Dependence of the volume per atom of GeC (R-3m) on the pressure

The question here is which pressure gives GeC (R-3m) a volume per atom of 15.43 Å³, within 0.10 Å³. It is answered by a series of PBE+D3(BJ) calculations in VASP. Calculations are available only at the settings 0, 1.5, 3, 4.5 and 6 GPa.

The search begins at 1.5 GPa, where the result is 14.80 Å³. It is established that pressure lowers the volume per atom. Since the value so far is too low, the search moved to 0 GPa, where the calculation gave 15.49 Å³. This is close enough to the target of 15.43 Å³, and the search stops. Interpolation between the runs suggests that 15.43 Å³ is reached precisely at about 0.13 GPa.